This page tracks a search for the pressure that brings the volume per atom of RuC3Br2O3 (C2/m) to 17.8 Å³ within 0.2 Å³, with each run done in VASP at the HSE06+D3 level. Runs are only possible at the following settings: 0, 2, 4 and 8 GPa.

The search begins at 0 GPa, where the value is 20.3 Å³.

Our current value is too high. Physics points the way here: pressure lowers the volume per atom. Following that, we moved to 2 GPa and obtained 17.8 Å³. This lies within the tolerance of the target, so the search ends here, after two runs.